Screening crystals that contain fluorine for a target band gap

Which of 8 crystals that contain fluorine has a band gap of 6.5 eV, within 0.2 eV? To find out, the band gap is calculated with HSE06@PBE in GPAW 26.7.0, one candidate at a time. These calculations start from structures that had already been relaxed with PBEsol. For each candidate, the table below gives its mean atomic mass, which is known beforehand.

| candidate | mean atomic mass (u) |
|---|---|
| K3NaF4 (Pm-3m) | 27 |
| NaInF4 (R-3m) | 36 |
| SrCdBiF (P4/nmm) | 107 |
| SrIF (P4/nmm) | 78 |
| Al3GaF12 (Im-3m) | 24 |
| CdPdF6 (R-3) | 42 |
| K2NaInF6 (Fm-3m) | 33 |
| MgAgF3 (cubic perovskite) | 38 |

Among crystals that contain fluorine, a higher mean atomic mass has mostly gone with a smaller band gap in earlier results, and the search uses this to pick candidates. For MgAgF3, the first candidate, the result is 4.1 eV. The result lies below the target. We move to a crystal with a lower mean atomic mass, Al3GaF12 (24 u), and get 8.6 eV. If the last two results are joined by a straight line, the target falls at a mean atomic mass of roughly 31 u. Of the remaining crystals, K2NaInF6 (33 u) is nearest, and it yields 7.7 eV. Since the result is too high, the search turns to NaInF4, whose mean atomic mass is higher at 36 u. Its result is 6.4 eV. That is close enough to the target to end the search, after four runs, with this crystal.